The task here is to pick out, from 13 crystals that contain beryllium, one with a density of 3.956 g/cm³ to within 0.200 g/cm³. The density is calculated one crystal after another, using PBE in the unnamed code.

Known mean atomic mass for all candidates:

```
candidate    structure  mean atomic mass (u)
LiBe4             R-3m                   8.6
Be3Ga2           Pm-3m                  33.3
CaBe2             Immm                  19.4
NaBe4            Pm-3m                  11.8
Be3S5             Cmmm                  23.4
BeS        zinc blende                  20.5
LuBe3            Fm-3m                  50.5
BeAg2F4         I4/mmm                  43.0
Be3S5             P4mm                  23.4
BeMo         rock salt                  52.5
ZnBe2O3         P6/mmm                  21.9
Be3Se2S           Imm2                  36.2
LuBeSi4         P4/mmm                  49.4
```

Past results on crystals that contain beryllium point one way. A higher mean atomic mass usually comes with a higher density, and that helps decide what to try.

1. BeMo goes first and comes out at 7.114 g/cm³.
2. That's too high, so next is a crystal with a lower mean atomic mass: Be3S5 (P4mm), at 23.4 u. It gives 1.736 g/cm³.
3. The last two results, joined by a straight line, point to a mean atomic mass of about 35.4 u. Among the candidates left, Be3Se2S is nearest, with 36.2 u, and gives 3.674 g/cm³.
4. The result is below the target, so the next candidate should have a higher mean atomic mass. BeAg2F4 has 43.0 u and comes out at 5.087 g/cm³.

Nothing found after four runs. The goal was 3.956 g/cm³, and the results point to a mean atomic mass somewhere between 36.2 u and 43.0 u. No candidate left to try sits in that range. The nearest value came from Be3Se2S, with 3.674 g/cm³.